**A target band gap among crystals of four elements**

Among 13 crystals of four elements, we look for one with a band gap of 1.903 eV, to within 0.090 eV. Candidates are calculated one after another with PBE in GPAW. The structures used here are those relaxed with PBEsol. For each candidate, the mean atomic mass is already available:

| candidate | mean atomic mass (u) |
|---|---|
| SrSnB2O6 (R-3) | 32.39 |
| ZrTiGe2O6 (Fm-3m) | 38.03 |
| KHf2BiO6 (P4/mmm) | 70.11 |
| AlGa2In3N6 (Cm) | 49.58 |
| ZnCu2SiS4 (Pmn2_1) | 43.60 |
| CdSi2PbO7 (C2) | 44.34 |
| GaIn4As2P3 (Cm) | 77.18 |
| HfRu2MoO8 (P2/m) | 50.38 |
| BaSrTi2O6 (P4/mmm) | 41.67 |
| SrSnPCl (R3m) | 68.19 |
| Ni2PtIrSi4 (Pm) | 77.13 |
| Cs2AgBiBr6 (P4/mmm) | 106.21 |
| ZrMn2SnO6 (R3) | 41.58 |

For crystals of four elements, earlier results indicate that the band gap is mostly smaller where the mean atomic mass is higher. The choice of candidates follows this trend.

We start with CdSi2PbO7. The result is 1.363 eV. Too low. Next is a crystal with a lower mean atomic mass, namely SrSnB2O6 (32.39 u), which gives 3.935 eV. A straight line through the last two results puts the target at a mean atomic mass of about 41.83 u. Of the remaining candidates, BaSrTi2O6 comes nearest (41.67 u). It gives 1.875 eV. The tolerance is met, and the search ends with this crystal.